We look for a crystal with a density of states near the Fermi level of 0.68 states/eV per atom, give or take 0.03 states/eV per atom, among 11 crystals that contain copper. The density of states near the Fermi level is computed for one candidate after another, with AM05 in VASP. The crystal structures used here had been relaxed beforehand with r2SCAN.

The table below lists the mean atomic mass of each candidate, which is already known.

| candidate | mean atomic mass (u) |
|---|---|
| Co3Ni4Cu3 (P3m1) | 60.22 |
| In2CuAu2Sb (R3m) | 134.81 |
| CuAg (P3m1) | 85.71 |
| NiCuAg2Sn4 (C2/m) | 101.60 |
| Cu2GeSe3 (Imm2) | 72.77 |
| Cu2AuSn (Amm2) | 110.69 |
| CuF (zinc blende) | 41.27 |
| CuSbSe2 (R3m) | 85.81 |
| NiCu4 (R-3m) | 62.58 |
| Cu4Ru (R-3m) | 71.05 |
| NiCuAu2Sn4 (C2/m) | 123.88 |

In earlier results for crystals that contain copper, the ones whose mean atomic mass is higher mostly have a density of states near the Fermi level that is lower, so the mean atomic mass is a useful guide here. The first candidate is CuF, and its density of states near the Fermi level comes out as 1.34 states/eV per atom. Being too high, this points towards a higher mean atomic mass. The candidate NiCuAg2Sn4, with a mean atomic mass of 101.60 u, gives 0.36 states/eV per atom. Following a straight line through the two latest results, we aim for a mean atomic mass of about 81.90 u. That points to CuAg (85.71 u), which gives 0.29 states/eV per atom. With CuAg, the result went the wrong way despite the rule of thumb. The mean atomic mass is not the whole story, but we continue. To bring the value up, we need a lower mean atomic mass. Co3Ni4Cu3 has 60.22 u and gives 0.96 states/eV per atom. A linear estimate based on the last two results gives a mean atomic mass of roughly 70.87 u. Among those left, Cu4Ru is closest at 71.05 u. Its result is 0.68 states/eV per atom. With that, the crystal we were after is found, after five runs.